## Which thickness of a film with (110) faces gives Ni (fcc) the mean nearest-neighbour distance we want?

For Ni (fcc), the aim is a mean nearest-neighbour distance of 2.382 Å, within 0.005 Å. The question is what thickness of a film with (110) faces gets there, and PBEsol calculations in the unnamed plane-wave code answer it. Runs are possible at 3.7, 8.6, 13.5 and 18.4 Å, and at no other settings.

To begin with, a calculation at 13.5 Å yields 2.398 Å. The value is above the target. With a single point the direction is unclear, so the next run is at 18.4 Å, giving 2.413 Å. Wrong direction, then. Trying 3.7 Å, on the other side, gives 2.318 Å. The runs at 3.7 Å and 13.5 Å enclose the target, so the search moves to 8.6 Å, between them, where the value is 2.384 Å. Close enough: the search is complete.